**Going through crystals that contain gallium to hit a chosen band gap**

Which of these 8 crystals that contain gallium has a band gap of 4.534 eV, within 0.200 eV? We find out by calculating band gap for one candidate after another with r2SCAN in VASP.

Here is the mean nearest-neighbour distance of each candidate, from earlier calculations:

| candidate | mean nearest-neighbour distance (Å) |
|---|---|
| GaInTe3 (P6_3/mmc) | 2.83 |
| Ba2TaGaO6 (Fm-3m) | 2.18 |
| YGa5Co (P4/mmm) | 2.59 |
| Ga2In2SbP3 (Amm2) | 2.47 |
| Ga3Sb2As5 (Imm2) | 2.49 |
| Mg2Sc3GaO8 (R-3m) | 2.02 |
| AlGaRh2 (R-3m) | 2.57 |
| ScGa3 (Cu3Au type) | 2.88 |

For crystals that contain gallium, a larger mean nearest-neighbour distance has mostly gone with a smaller band gap in earlier results, so that's a useful guide here.

The first candidate is Ga3Sb2As5, which gives 0.771 eV.

This is too low. A crystal with a smaller mean nearest-neighbour distance is next. This is Mg2Sc3GaO8, with a mean nearest-neighbour distance of 2.02 Å. It gives 4.382 eV.

So this is the crystal we were looking for.